At which pressure does the volume per atom of SrCu2O3 (Cmmm) come to 12.41 Å³, within 0.03 Å³? This was determined from PBEsol calculations in the unnamed code. Within this study, runs can be made at 0, 1.5, 3 and 4.5 GPa and at no other setting.

Starting from 3 GPa, we obtain 12.59 Å³. At this stage the result was too high. It is known that pressure lowers the volume per atom, so 4.5 GPa was chosen next, giving 12.41 Å³. The result agrees with the target of 12.41 Å³ within the tolerance, so the search stopped here.